Search for the pressure that gives GaAlP2 (P3m1) the wanted maximum zone-centre phonon frequency without LO shift

Calculations with PBEsol (Quantum ESPRESSO 7.5) were used to establish which pressure brings the maximum zone-centre phonon frequency without LO shift of GaAlP2 (P3m1) to 449.6 cm⁻¹, with a tolerance of 0.6 cm⁻¹. Runs are restricted to 0, 0.5, 1 and 2 GPa.

Starting at 0 GPa, the calculation yields 437.6 cm⁻¹.

The first run was made at one end of the available range, and its result was too low. Only settings on one side of it therefore remain, and the next run uses 0.5 GPa, which gives 440.7 cm⁻¹.

Next, 2 GPa is chosen as the available setting nearest to 1.94 GPa, where a straight line through the last two results meets the target. It gives 449.8 cm⁻¹.

That is close enough to 449.6 cm⁻¹, and the search concludes after three runs.

Listed in the following table, in the order in which they were carried out, are all runs described above.

```
pressure (GPa),"max. phonon at Γ, no LO shift (cm⁻¹)"
0,437.6
0.5,440.7
2,449.8
```